Which pressure gives Ti3VN4 (Pm-3m) the maximum atomic spin moment we want?

At which pressure does the maximum atomic spin moment of Ti3VN4 (Pm-3m) reach 0.31 μB, within 0.02 μB? I answer this with LDA calculations in SIESTA. All calculations start from structures relaxed with another method, r2SCAN. For this exercise, runs are possible at 0, 2.5, 5 and 10 GPa only.

The first calculation is at 5 GPa. It gives 0.16 μB. The result falls short of the target, and a single run gives no direction. I therefore try 2.5 GPa, which yields 0.24 μB. I fit a straight line to the last two runs and read off about 0.3 GPa. The run at 0 GPa, the nearest available setting, gives 0.31 μB. The result lies within the tolerance, so I am done after three runs.